Exercise: screening single layers for a target electron affinity

Problem: which of 12 single layers has an electron affinity of 2.178 eV, within 0.080 eV? We calculate the electron affinity one candidate at a time, with SCAN in VASP 6.6.1.

Before starting, we collect the band gap of each candidate. These results come from earlier calculations and appear in the table below.

| candidate | band gap (eV) |
|---|---|
| PtS2 | 2.203 |
| SnO | 2.456 |
| W3Se4S2 | 1.758 |
| Bi2Se3 | 1.102 |
| GeSb2Te4 | 0.738 |
| SnCl2 | 2.655 |
| MoTe2 | 1.254 |
| ZrHfSe4 | 0.849 |
| HfBrN | 2.296 |
| PtSe2 | 1.692 |
| GaN | 2.617 |
| AlN | 3.427 |

For single layers, earlier results link the band gap to the electron affinity. A larger band gap mostly comes with a smaller electron affinity. The search follows this trend.

A first calculation for GeSb2Te4 yields an electron affinity of 4.273 eV. This is too high. So we choose a crystal with a larger band gap: SnCl2, with 2.655 eV. It gives 4.315 eV. With SnCl2, the search took a step backwards. The band gap is evidently not the only influence. We keep searching. We are above the target. We therefore move to a larger band gap. The candidate AlN has 3.427 eV and gives 2.143 eV. This is within the tolerance. So this crystal is the one we were looking for.